Which of the crystals of three elements reaches the target minimum direct gap

Which of 9 crystals of three elements reaches a minimum direct gap of 1.64 eV within 0.20 eV? We answer this by calculating each candidate in turn with G0W0@PBEsol in VASP 6.6.1. A relaxation with r2SCAN precedes these calculations and fixes the structures.

The known mean atomic mass of all candidates appears in the table below.

```
candidate  structure  mean atomic mass (u)
Si3GeO8         C2/m                  23.7
Zn4Se3S         P3m1                  66.3
TiWO5           I4mm                  44.5
YInF6         P4/mmm                  39.7
YAlO3       P6_3/mmc                  32.8
MgPbS2          P3m1                  73.9
YTlS2           R-3m                  89.4
Rb2PtC2        P-3m1                  78.0
Ga2AsP         P-4m2                  61.3
```

The choice follows a trend in earlier results for crystals of three elements: a higher mean atomic mass usually comes with a smaller minimum direct gap. TiWO5 comes first and gives 2.02 eV. The result exceeds the target. We therefore pick Ga2AsP, whose mean atomic mass is higher at 61.3 u, and obtain 1.80 eV. It is the crystal the search is after, so no further candidate is checked.